The aim is to find, among 15 crystals of space group P3m1 that contain carbon, one with a minimum direct gap of 3.573 eV, to within 0.100 eV. Candidates are calculated one after another with HSE06@PBE, using GPAW 26.7.0. Before these calculations, the structures had been relaxed with PBE. For every candidate the mean atomic mass is known in advance. It is given in the table below.

| candidate | mean atomic mass (u) |
|---|---|
| Si3PbC4 | 42.4 |
| Si4PbC5 | 38.0 |
| SiGePb2C4 | 70.4 |
| SiC3O8 | 16.0 |
| ZrCdSeC | 73.7 |
| SnC | 65.4 |
| CaBe2CS | 20.4 |
| ZrSi5C6 | 25.3 |
| Ga2CS | 45.9 |
| GeSnC2 | 53.8 |
| Si3SnC4 | 31.4 |
| Si3Ge2C5 | 29.0 |
| MgZrSeC | 51.6 |
| HfSnC2 | 80.3 |
| Si2GeC3 | 27.5 |

For crystals of space group P3m1 that contain carbon, earlier results suggest that mean atomic mass and minimum direct gap move in opposite directions: a higher mean atomic mass usually means a smaller minimum direct gap. This is how the candidates are chosen.

The first candidate is Si3Ge2C5, with a minimum direct gap of 4.245 eV. Since the value lies above the target, we take Si3PbC4, whose mean atomic mass is higher at 42.4 u. Its result is 1.943 eV. From the last two results, a straight line meets the target at a mean atomic mass of roughly 32.9 u. Among those left, Si3SnC4 is nearest with 31.4 u, and its result is 3.575 eV. Since this lies within the tolerance, the search ends with this crystal.